Sought: which of 12 crystals that contain tin has an effective hole mass of 0.751 mₑ, within 0.050 mₑ. The effective hole mass is calculated with LDA in VASP 6.6.1, one candidate at a time. Known band gap of the candidates, from previous calculations:

| candidate | structure | band gap (eV) |
|---|---|---|
| BaSrTiSnO6 | P4/mmm | 1.64 |
| MgSnO3 | R-3 | 2.89 |
| ZrHfNi2Sn2 | R3m | 0.45 |
| Hf3SnO8 | P-43m | 4.03 |
| PtSnS4 | P2/m | 0.55 |
| ZrSnPb2O6 | R3m | 2.95 |
| MgCdSn2O6 | R3 | 1.83 |
| Zn3SnO4 | C2/m | 0.76 |
| SiGeSn2O8 | C2/m | 1.69 |
| TiPtSn | half-Heusler | 0.80 |
| SiGeSn6O16 | Pmmm | 1.36 |
| ZrSnO3 | cubic perovskite | 1.69 |

The choice was guided by earlier results for crystals that contain tin: where the band gap is larger, the effective hole mass is mostly larger as well.

1. For MgSnO3, taken first, the effective hole mass is 1.777 mₑ.
2. To bring the result down, TiPtSn is calculated next, with a smaller band gap of 0.80 eV. It gives 0.740 mₑ.

The crystal sought has been found.